Goal for ScIrSi3 (I4mm): find the strain along [110] under uniaxial stress that gives a density of 6.55 g/cm³, to within 0.01 g/cm³. Runs are done in VASP at the PBEsol level. The available settings are 0, +1.5, +3 and +4.5 %, and no others can be run.

The first setting tried is 0 %, which gives 6.64 g/cm³.

So far the value is too high. Known from physics: stretching a crystal usually lowers its density. Next run uses +3 % and gives 6.58 g/cm³.

A straight line through the last two runs reaches the target at about +4.5 %. The nearest available setting is +4.5 %, which gives 6.55 g/cm³.

That is within the tolerance of the target, so the search stops here.